You wanted to know what biaxial strain in the (0001) plane brings the minimum direct gap of MoSeS (P-6m2) to 0.784 eV, give or take 0.010 eV. I ran PBE+D3(BJ) calculations in VASP to find out. We can run at -0.8, 0, +0.8 and +1.6 %, but not at anything in between or beyond those.

A first calculation at +1.6 % came out at 0.701 eV.

The first run used a setting at one end of the range, and its result was too low. That leaves only the settings on one side, so I tried 0 % next, which gave 0.884 eV.

A linear estimate from the last two points puts the target at roughly +0.87 %, so the next run was at +0.8 %, the closest available setting, giving 0.789 eV.

That falls within the tolerance, so no further runs were needed.